Which of the 11 crystals of space group R-3m that contain tungsten has a formation energy of 0.485 eV/atom, within 0.020 eV/atom? We calculate the formation energy of one candidate after another with r2SCAN in GPAW 26.7.0.

We begin from the mean nearest-neighbour distances obtained in earlier calculations, shown for each candidate in the table that follows.

```
candidate  mean nearest-neighbour distance (Å)
HfW                                      2.967
TiAl3Co3W                                2.621
TiCo4W                                   2.479
TiW                                      2.849
NbW                                      2.804
CuW                                      2.686
WMoC2                                    2.175
NbWSi2                                   2.518
TaWSi2                                   2.518
Nb2WMo2                                  2.753
WMo                                      2.716
```

Within crystals of space group R-3m that contain tungsten, those with a larger mean nearest-neighbour distance have in earlier results mostly shown a higher formation energy, so the mean nearest-neighbour distance serves as a guide when choosing among the candidates.

1. The first candidate is Nb2WMo2, whose formation energy comes out at −0.090 eV/atom.
2. That is too low, so the next candidate should have a larger mean nearest-neighbour distance: HfW, with 2.967 Å, which gives 0.486 eV/atom.

For HfW we obtain 0.486 eV/atom, close enough to 0.485 eV/atom, so the search is complete after two runs.